The task is to find the strain along [001] under uniaxial stress at which the uniaxial stress of Pd2SiGe (Pmc2_1) reaches 1.613 GPa, within 0.200 GPa. Calculations with PBEsol in VASP answer it. Only -2, -1, +1 and +2 % can be used. Other settings are not available for runs.

The first run is at -2 %. It gives -3.639 GPa.
The value so far is too low. It is known that more stretching needs more tensile stress. The next setting is therefore -1 %. It gives -1.774 GPa.
A straight line through the last two runs reaches the target at about +0.8 %. The nearest available setting is +1 %. It gives 1.177 GPa.
Right direction, too small a step. The search continues at +2 %. It gives 1.742 GPa.
That is close enough to 1.613 GPa. No further runs are needed.
By interpolation, the setting for exactly 1.613 GPa is about +1.77 %.